Among 9 crystals of two elements, a crystal with a maximum zone-centre phonon frequency without LO shift of 980.0 cm⁻¹, within 40.0 cm⁻¹, is sought. The candidates are calculated individually with r2SCAN+rVV10 in the unnamed plane-wave code.

The volume per atom of each candidate is known from earlier calculations and is listed below.

| candidate | volume per atom (Å³) |
|---|---|
| TiAg (P4/nmm) | 16.9 |
| BN (Fmm2) | 8.9 |
| Cd3Pd (Cu3Au type) | 18.2 |
| BN (zinc blende) | 5.9 |
| Al2O3 (C2/m) | 9.3 |
| Nb2O5 (Pmmn) | 13.9 |
| ScAg (CsCl type) | 19.7 |
| WSe2 (P6_3/mmc) | 20.7 |
| AlRh (CsCl type) | 13.1 |

Earlier results for crystals of two elements show that those with a larger volume per atom mostly have a lower maximum zone-centre phonon frequency without LO shift. This relation guides the choice of the next candidate.

1. Calculation begins with BN (Fmm2), which gives 1372.6 cm⁻¹.
2. Since the value exceeds the target, the next candidate has a larger volume per atom. This is Nb2O5 (13.9 Å³), which yields 984.2 cm⁻¹.

This crystal therefore meets the requirement, and the search concludes after two runs.